The question is at which biaxial strain in the (001) plane the volume per atom of SiGeO4 (I4_1md) reaches 9.116 Å³, within 0.040 Å³. We answer it with BEEF-vdW calculations in VASP 6.6.1. We can only run the calculation at a fixed set of settings, namely -3, -1.5, 0, +1.5 and +3 %.

We start at -3 % and get 8.520 Å³. The current value is too low. It is known that stretching a crystal usually gives it more volume. Following that, the next setting is -1.5 %, with a result of 8.702 Å³. Using a straight line through the two latest runs, we'd expect the target at about +1.9 %. We run the nearest setting, +1.5 %, and get 9.091 Å³. That meets the target: at +1.5 % we get 9.091 Å³, after three runs in total.